Calculations with r2SCAN in the unnamed plane-wave code are used to determine the uniaxial strain along z at which the energy above the undeformed crystal of HgTe (zinc blende) equals 1.2 meV/atom, within a tolerance of 0.2 meV/atom. Only the settings +0.5, +1, +1.5, +2, +2.5 and +3 % can be used in the calculations.

A first calculation is made at +3 %. The result is 4.9 meV/atom. Because the current value is too high and the energy rises as the crystal is deformed further, the setting is moved accordingly. The run at +1.5 % gives 1.2 meV/atom. With 1.2 meV/atom at +1.5 %, the target is met.